Which of the films with (100) faces has the wanted ionisation energy

Out of 14 films with (100) faces, I wanted one whose ionisation energy came to 4.94 eV within 0.20 eV. I ran HSEsol calculations in VASP, one candidate after another. Before these runs, the structures had already been relaxed with PBEsol.

For each candidate, the band gap from earlier calculations is shown in the table.

```json
[
  {"candidate": "PaSbAs(100)", "crystal structure": "–", "film": "9 Å, As at the surface", "band gap (eV)": 0.441},
  {"candidate": "TiGeO4(100)", "crystal structure": "Pmn2_1", "film": "8.7 Å", "band gap (eV)": 3.847},
  {"candidate": "NaZnP(100)", "crystal structure": "P4/nmm", "film": "8.0 Å", "band gap (eV)": 1.380},
  {"candidate": "GaInS2(100)", "crystal structure": "Pmn2_1", "film": "5.7 Å", "band gap (eV)": 1.339},
  {"candidate": "TiO2(100)", "crystal structure": "P4_2/mnm", "film": "6.9 Å", "band gap (eV)": 3.707},
  {"candidate": "ZrO2(100)", "crystal structure": "P4_2/nmc", "film": "7.2 Å", "band gap (eV)": 5.046},
  {"candidate": "SiO2(100)", "crystal structure": "rutile", "film": "8.4 Å", "band gap (eV)": 6.610},
  {"candidate": "Si3GeSn2(100)", "crystal structure": "I-4m2", "film": "8.3 Å, H-capped", "band gap (eV)": 1.489},
  {"candidate": "AlGaInAs3(100)", "crystal structure": "Imm2", "film": "8.2 Å", "band gap (eV)": 1.588},
  {"candidate": "SrZnAsF(100)", "crystal structure": "–", "film": "8 Å, As at the surface", "band gap (eV)": 1.728},
  {"candidate": "HgCdTe2(100)", "crystal structure": "Pmn2_1", "film": "9.2 Å", "band gap (eV)": 1.857},
  {"candidate": "CuAgO(100)", "crystal structure": "P4_322", "film": "8.8 Å", "band gap (eV)": 0.672},
  {"candidate": "SiGeO4(100)", "crystal structure": "P-42_1m", "film": "8.6 Å", "band gap (eV)": 4.876},
  {"candidate": "Si2Sn(100)", "crystal structure": "I4_1/amd", "film": "8.2 Å, H-capped", "band gap (eV)": 1.318}
]
```

I relied on a trend seen in earlier results for films with (100) faces: a larger band gap mostly came with a higher ionisation energy.

First I calculated AlGaInAs3(100). Its ionisation energy was 5.48 eV. The result was above the target, so the next candidate needed a smaller band gap. I chose Si2Sn(100) (1.318 eV), which gave 4.81 eV. Since that was close enough to 4.94 eV, this crystal was the one sought.